**Search among crystals of two elements for a target density**

The question is which of 9 crystals of two elements has a density of 5.750 g/cm³, within 0.200 g/cm³. The density is calculated for one candidate at a time with PBE+D4 in VASP.

The mean atomic mass is already known for each candidate and is listed below.

| candidate | mean atomic mass (u) |
|---|---|
| Fe2O3 (R-3c) | 31.9 |
| SnSe (P4/nmm) | 98.8 |
| SnSe (Pnma) | 98.8 |
| WSe2 (P6_3/mmc) | 113.9 |
| BN (wurtzite) | 12.4 |
| SnS2 (CdI2 type) | 60.9 |
| Mg3Sb2 (P-3m1) | 63.3 |
| NaCl (rock salt) | 29.2 |
| HgTe (zinc blende) | 164.1 |

Previous calculations on crystals of two elements mostly show a higher density for those with a higher mean atomic mass. The search was guided accordingly.

First, SnS2 is tried, giving 4.500 g/cm³.

With the result below the target, SnSe (P4/nmm) is calculated next, as its mean atomic mass of 98.8 u is higher. This yields 5.613 g/cm³.

The target of 5.750 g/cm³ is met within the tolerance, so this crystal is the one that was looked for.